What we set out to find was the biaxial strain in the (001) plane that brought the density of CaTiO3 (cubic perovskite) to 4.00 g/cm³ within 0.01 g/cm³, using rigid-ion Morse calculations in LAMMPS. Only the settings -1, 0, +1 and +2 % are admissible for the calculations.

To begin with we ran at 0 %, and the result was 3.96 g/cm³. At this point the value was too low. We knew that stretching a crystal usually lowers its density, so we moved to -1 %, which gave 4.01 g/cm³. That was within the tolerance, so we stopped there. By interpolation between the runs, the setting for exactly 4.00 g/cm³ was about -0.80 %.